## Matching a wanted bulk modulus among crystals of space group Pmm2 that contain sulfur

Using PBEsol in VASP, we calculate the bulk modulus of 13 crystals of space group Pmm2 that contain sulfur one by one until one reaches 50.55 GPa within 1.00 GPa. For each candidate, the mean nearest-neighbour distance from earlier calculations is listed below.

\begin{tabular}{lr}
\hline
candidate & mean nearest-neighbour distance (Å) \\
\hline
BeCdSeS & 2.274 \\
Mg2ZnHgTe3S & 2.583 \\
Mg2Cd2Te2SeS & 2.600 \\
Hg4TeSeS2 & 2.611 \\
PdPtS2 & 2.306 \\
Zn3HgSe2S2 & 2.392 \\
YAgTeS & 2.641 \\
Zn4TeSeS2 & 2.403 \\
Cd3HgSe2S2 & 2.574 \\
AlGaTeS2 & 2.341 \\
Mg4Te2SeS & 2.581 \\
MgZn5S6 & 2.330 \\
InCuSeS & 2.369 \\
\hline
\end{tabular}

Among crystals of space group Pmm2 that contain sulfur, a larger mean nearest-neighbour distance has mostly gone with a lower bulk modulus in earlier results, and the choice follows this.

Starting with Zn3HgSe2S2, we obtain a bulk modulus of 67.28 GPa. Since the value is too high, we pick Zn4TeSeS2, whose mean nearest-neighbour distance is larger at 2.403 Å. The result is 66.62 GPa. This is too high, so next is a crystal with a larger mean nearest-neighbour distance: Cd3HgSe2S2, with 2.574 Å. It gives 56.61 GPa. Too high. We move to a larger mean nearest-neighbour distance and take Hg4TeSeS2 (2.611 Å), which gives 52.13 GPa. A straight line through the last two results meets the target at a mean nearest-neighbour distance of about 2.624 Å, so we calculate YAgTeS, the nearest remaining at 2.641 Å, and get 50.47 GPa. This crystal is therefore the one looked for. Search complete after five runs.